**Finding the right share of Ge replaced by Si for a chosen lattice parameter a in Mg2Ge (antifluorite)**

At which share of Ge replaced by Si does the lattice parameter a of Mg2Ge (antifluorite) reach 6.410 Å, within 0.002 Å? Calculations with PET-OMat-S in UPET 0.3.1 can answer this. Runs were possible at a fixed set of settings only. These were 0, 25, 50, 75 and 100 %.

A first calculation at 50 % gives 6.386 Å. That is too low. One run does not show which way to go, so we try 25 %. It gives 6.397 Å. The value moved toward the target but stopped short. The next run, at 0 %, gives 6.411 Å. That is within the tolerance, and the search ends.

Here are all the runs from this search, in the order they were carried out.

| share replaced (%) | a (Å) |
|---|---|
| 50 | 6.386 |
| 25 | 6.397 |
| 0 | 6.411 |